Screening of films with (100) faces with respect to ionisation energy

Which of 12 films with (100) faces has an ionisation energy of 7.09 eV, within 0.10 eV, was determined by calculating the ionisation energy of the candidates one by one with r2SCAN+rVV10 in the unnamed plane-wave code. The structures used here were obtained from a preceding relaxation with PBEsol. Earlier calculations provide the band gap for every candidate. These values are given below.

| candidate | crystal structure | film | band gap (eV) |
|---|---|---|---|
| AlIn2Cu3O6(100) | C2/m | 10.1 Å | 0.57 |
| Al3Ga2Sb5(100) | C2 | 14.6 Å | 0.41 |
| NaLiAl2Se4(100) | C222_1 | 9.1 Å | 1.39 |
| Ga5Sb3AsP(100) | – | 8 Å, P at the surface | 1.02 |
| Mg4ZnO5(100) | C2/m | 12.9 Å | 0.55 |
| SrYCoO4(100) | I4mm | 7.4 Å | 0.29 |
| Zr3S2O4(100) | – | 8 Å, S at the surface | 1.67 |
| TiVO4(100) | P-42_1m | 9.1 Å | 0.32 |
| Ga5Sb3AsN(100) | – | 8 Å, N at the surface | 0.98 |
| TaCrO4(100) | Pmn2_1 | 9.1 Å | 1.00 |
| SiGeN2O(100) | P2_1 | 9.6 Å | 3.42 |
| HfO2(100) | Pca2_1 | 10.5 Å | 4.60 |

For films with (100) faces, earlier results indicate that the ionisation energy is mostly higher when the band gap is larger. This relation was applied in selecting the candidates. The calculation for SrYCoO4(100), chosen as the first candidate, yielded 3.43 eV. The value being below the target, the next candidate was HfO2(100), which has a larger band gap (4.60 eV). It gave 7.49 eV. The value being above the target, the next candidate was SiGeN2O(100), which has a smaller band gap (3.42 eV). It gave 7.04 eV. This crystal matches the target of 7.09 eV within the tolerance and was accordingly taken as the result of the search.